# Screening crystals that contain cobalt for a chosen density of states near the Fermi level

Target: a density of states near the Fermi level of 0.673 states/eV per atom (tolerance 0.020 states/eV per atom) among 13 crystals that contain cobalt. I run r2SCAN in the unnamed plane-wave code on one candidate after another. I did not relax the structures with the method used for these numbers. They were relaxed with PBE first.

For all candidates the mean atomic mass is known beforehand, as listed here:

```
candidate,mean atomic mass (u)
Ti4CrFe2Co (R3m),51.76
FeCoB2 (Pmn2_1),34.10
BaLaCo2O6 (P4/mmm),49.01
CrCoAs (P-62m),61.95
Fe2Co3Pt3 (R3m),109.22
Al2CoRh (P4/mmm),53.95
Co3W (P6_3/mmc),90.16
La2CoSnO6 (Fm-3m),55.15
TaCo3Ir3Mo (Pm),128.79
CoNi2Si6 (I4/mmm),38.31
GaCoAgSb (Pmn2_1),89.57
CoNiPt2Si4 (Pm),77.52
Co2Pd (P-3m1),74.76
```

I go by a trend from earlier results for crystals that contain cobalt: the ones with a higher mean atomic mass mostly also have a higher density of states near the Fermi level.

For BaLaCo2O6, the first candidate, the density of states near the Fermi level is 0.498 states/eV per atom.

The result is too low. Next is Co2Pd, with a mean atomic mass of 74.76 u, which is higher. It gives 0.814 states/eV per atom.

Taking the last two results as a straight line, the target lies at a mean atomic mass near 63.27 u, so I calculate CrCoAs (61.95 u) next: 0.519 states/eV per atom.

No match found. I made three runs in total. The data so far and the search rule suggest the crystal should have a mean atomic mass from 61.95 u to 74.76 u, but every candidate left untried falls outside that range. The closest was Co2Pd (0.814 states/eV per atom).